Locating a desired effective hole mass among crystals of four elements

The aim was to identify which of 8 crystals of four elements had an effective hole mass of 0.577 mₑ within 0.080 mₑ. Candidates were calculated one after the other with PBE in SIESTA 5.4.2. The calculations were carried out on structures relaxed with PBEsol. Values of the band gap from earlier calculations were available for all candidates and are given below.

| candidate | structure | band gap (eV) |
|---|---|---|
| Sc2ZrPbO6 | R32 | 2.34 |
| Y2Al2InN5 | R3m | 0.66 |
| MgZnHF3 | Cmcm | 5.28 |
| BaZrCl2O2 | P4mm | 1.77 |
| AlInCdO4 | R3m | 1.07 |
| Sc2FeBiO6 | R3 | 0.88 |
| YSc2In2N5 | P1 | 1.44 |
| Y2ScGaN4 | R3m | 0.54 |

Among crystals of four elements, a larger band gap had mostly gone with a larger effective hole mass in earlier results, and this was used to select the next candidate.

First, 2.662 mₑ was obtained for Sc2ZrPbO6.

The value lay above the target, and the search moved to a smaller band gap. The candidate Y2ScGaN4, with a band gap of 0.54 eV, gave 0.594 mₑ.

The result met the target of 0.577 mₑ within the tolerance, and this crystal was taken as the one sought.